The aim of this part of the work was to locate the share of S replaced by Se for which the lattice parameter a of LiGaS2 (I-42d) equals 5.58 Å within a tolerance of 0.01 Å. The calculations were carried out with r2SCAN in the unnamed plane-wave code. Since runs are possible only at 0, 25, 50, 75 and 100 %, the answer is restricted to these values.

The first calculation, at 100 %, gives 5.87 Å.

With the first run at the edge of the range giving too high a value, the search could continue in one direction only, and the run at 50 % then gave 5.72 Å.

The straight line defined by the last two results crosses the target at approximately 3 %, so the next run was made at 0 %, the nearest available setting. It yields 5.58 Å.

The result is thus within the tolerance, and the search concluded after three runs in total.